## Comparing crystals that contain lithium against a target band gap

Among 13 crystals that contain lithium, we look for one with a band gap of 5.178 eV, within 0.200 eV, calculating each candidate separately with r2SCAN in VASP 6.6.1. These calculations start from structures that had already been relaxed with PBEsol. The candidates and their known values of the mean atomic mass are given below.

<table>
<tr><th>candidate</th><th>structure</th><th>mean atomic mass (u)</th></tr>
<tr><td>Li3AgPCl</td><td>R3m</td><td>32.52</td></tr>
<tr><td>LiIn7</td><td>P-6m2</td><td>101.34</td></tr>
<tr><td>LiInMoO4</td><td>Cm</td><td>40.24</td></tr>
<tr><td>Li3FeN2</td><td>Ibam</td><td>17.45</td></tr>
<tr><td>LiAlS2</td><td>R3m</td><td>24.51</td></tr>
<tr><td>LiMo6Se8</td><td>R-3</td><td>80.96</td></tr>
<tr><td>Li3Ag3AsP</td><td>P3m1</td><td>56.29</td></tr>
<tr><td>LiInO2</td><td>R-3m</td><td>38.44</td></tr>
<tr><td>Li2Te</td><td>antifluorite</td><td>47.16</td></tr>
<tr><td>LiAuSe</td><td>P4/mmm</td><td>94.29</td></tr>
<tr><td>LiNbO3</td><td>C2/m</td><td>29.57</td></tr>
<tr><td>LiLaCdP2</td><td>Pmmm</td><td>64.04</td></tr>
<tr><td>Li3AlGa2O6</td><td>C2/m</td><td>23.60</td></tr>
</table>

Within crystals that contain lithium, those with a higher mean atomic mass have mostly shown a smaller band gap in earlier results, and this guides the search. Calculating LiNbO3 first gives a band gap of 4.021 eV. The result lies below the target. The next candidate therefore has a lower mean atomic mass: Li3AlGa2O6, at 23.60 u, which gives 5.286 eV. That matches the target of 5.178 eV, so this is the crystal that was sought.